The aim is to set the share of In replaced by Al so that InAs (zinc blende) reaches a transverse speed of sound of 2.1 km/s, to within 0.1 km/s. Calculations with PBEsol in Quantum ESPRESSO are used for this. Runs are only possible at 0, 25, 50, 75 and 100 %.

The first run is at 50 %. It gives 2.6 km/s.
That is too high. A second point is needed to see the trend. At 0 % the value is 2.1 km/s.
The target is met, so the search finishes.